The question addressed here is which pressure gives HgF2 (fluorite) a lattice parameter a of 5.61 Å, with a tolerance of 0.01 Å. The answer is obtained from MACE-MPA-0 calculations in MACE. Runs can be carried out at 0, 1.5, 3 and 6 GPa only.

At 6 GPa, the starting point, the calculation returns 5.57 Å. The present value is too low. As pressure usually shortens the lattice parameters, the appropriate next setting is 1.5 GPa. The calculation at this setting gives 5.64 Å.

From the last two points, a linear estimate puts the target at roughly 3.4 GPa. Using 3 GPa, the nearest available setting, the calculation gives 5.61 Å. This value agrees with the target of 5.61 Å within the tolerance, so no further run is required.